Which of 15 crystals that contain gallium has a volume per atom of 18.14 Å³, within 0.60 Å³? We calculate the volume per atom for one candidate at a time. Each run uses PBEsol in VASP 6.6.1.

The following table gives the known mean atomic mass of every candidate.

```
candidate	mean atomic mass (u)
GaSb2N3 (P3m1)	59.2
Ga4Sb3N (P-43m)	82.3
AlGa2SbN4 (P3m1)	43.0
Sc4GaN5 (I4/mmm)	32.0
ScTaGa2Pt2 (Pmc2_1)	125.9
Ga3InHg2Se8 (C2)	96.9
GaHgSbS (R3m)	106.0
ScGaInBN4 (P2/m)	37.0
AlGa5Sb5As (Pmm2)	88.3
Al5GaAs2P4 (Cm)	39.9
Ga3As2N (I-4m2)	62.2
Ga3SbO6 (R3)	42.7
Y2GaN3 (P3m1)	48.3
Ga3Mo2 (P4/m)	80.2
Sc2GaN3 (P-3m1)	33.6
```

Earlier results for crystals that contain gallium show a trend. Those with a higher mean atomic mass mostly have a larger volume per atom. We use this to choose the next candidate.

1. GaSb2N3 is calculated first. Its volume per atom is 16.76 Å³.
2. This is too low. So we pick a crystal with a higher mean atomic mass: Ga3As2N, with 62.2 u. It gives 18.33 Å³.

The value agrees with 18.14 Å³ within the tolerance. So this crystal is the one we wanted.